This entry determines the biaxial strain in the (0001) plane at which Hf3Se5S (R3) attains a volume per atom of 24.814 Å³, within a tolerance of 0.040 Å³. The calculations use r2SCAN+D3(BJ) and were run in GPAW. The available settings are restricted to -1, -0.5, 0, +0.5 and +1 %, and no intermediate values can be computed.

Starting at 0 %, one obtains 24.612 Å³. The next run uses +0.5 % and gives 24.800 Å³. This setting was chosen because the value so far was too low, and stretching a crystal usually gives it more volume. It agrees with the target of 24.814 Å³ within the tolerance, which concludes the search.